## Screening crystals that contain magnesium for a crystal with a given band gap

Using r2SCAN in VASP, we calculate the band gap of 14 crystals that contain magnesium one by one until a value of 4.229 eV, within 0.100 eV, turns up. Below, each candidate appears with its mean atomic mass, which is already known.

```
candidate,structure,mean atomic mass (u)
Mg6ZnO7,R-3m,23
MgCd2Se3,I-4m2,81
MgHg2O3,P3m1,79
MgBeCd2S4,P3m1,48
MgZn2Se2S,P3m1,58
MgZnO2,I4_1/amd,30
MgZnSe2,R3m,62
MgBi2,Cmcm,147
MgGaAu2,P6_3/mmc,122
Mg2Ni,I4/mcm,36
MgZnHgS3,P3m1,64
MgZnCdO3,P1,42
MgAg,Cmcm,66
MgZrN2,P3m1,36
```

For crystals that contain magnesium, earlier results show that the band gap is mostly smaller where the mean atomic mass is higher. We let this guide the search.

We start with MgZrN2. Its band gap comes out as 2.631 eV. Because the result is too low, Mg6ZnO7 is calculated next. Its mean atomic mass of 23 u is lower, and it yields 4.294 eV. The value is within the tolerance, so the search ends with this crystal after two runs.